# Setting share of Na replaced by Li so that NaGaS2 (I-42d) has the wanted lattice parameter a

Search over share of Na replaced by Li for NaGaS2 (I-42d): the lattice parameter a should come to 5.54 Å within 0.04 Å. Calculations: PBEsol, VASP. Only the settings 0, 25, 50, 75 and 100 % are open for runs.

Initial setting 50 % gives 5.97 Å. Too high. One run does not show which way to go, so a second run is made at 0 %: 6.33 Å.

That went the wrong way. Trying 75 % instead gives 5.75 Å. Not far enough yet. 100 %, further on, yields 5.56 Å. That is near enough to 5.54 Å, so the search ends after four runs.